Finding the biaxial strain in the (0001) plane that gives IrSn (NiAs type) a chosen volume per atom

The aim is to find the biaxial strain in the (0001) plane at which IrSn (NiAs type) has a volume per atom of 20.093 Å³, within 0.040 Å³. The runs were made with PET-OMat-S in UPET 0.3.1. For this question the available settings are -1.6, -0.8, 0, +0.8 and +1.6 %. No other values can be computed.

Starting at -1.6 %, the calculation gives 19.523 Å³.

Here the value is too low, and stretching a crystal usually gives it more volume. This points to -0.8 % as the next setting, which yields 19.719 Å³.

The last two results, joined by a straight line, reach the target at about +0.73 %. A run at +0.8 %, the nearest setting, gives 20.093 Å³.

The result lies within the tolerance, and the search stops here.